Tuning the lattice parameter a of WSnO5 (I4mm) through the pressure

The aim here is to find the pressure at which WSnO5 (I4mm) has a lattice parameter a of 5.345 Å, to within 0.002 Å, using PET-OMat-S in UPET. The choice is restricted to the settings 0, 3, 6 and 12 GPa, since runs are possible at these values only.

A first calculation at 0 GPa yields 5.370 Å.

So far the value is too high. Since pressure usually shortens the lattice parameters, the next run moves to the side that this points to, with 3 GPa, and gives 5.355 Å.

From a linear estimate based on the last two runs, the target lies at about 5.0 GPa. Running at 6 GPa, the nearest available setting, yields 5.345 Å.

Since this lies within the tolerance, no further runs are needed.